Reaching a target density in MnFe2Ni9 (Cmmm) by varying the biaxial strain in the (001) plane

The question: at which biaxial strain in the (001) plane does the density of MnFe2Ni9 (Cmmm) reach 8.938 g/cm³, within 0.009 g/cm³? Calculations with PBEsol in VASP 6.6.1 answer it. Runs are available only at -0.8, 0, +0.8 and +1.6 %.

The first run, at +1.6 %, gives 8.878 g/cm³. So far the value is too low. We know that stretching a crystal usually lowers its density. The search therefore moves to 0 %. The result is 8.995 g/cm³.

The last two runs define a straight line. That line hits the target at roughly +0.78 %. The run at +0.8 %, the nearest setting, gives 8.934 g/cm³. The target was 8.938 g/cm³. This result lies within the tolerance, so we stop after three runs.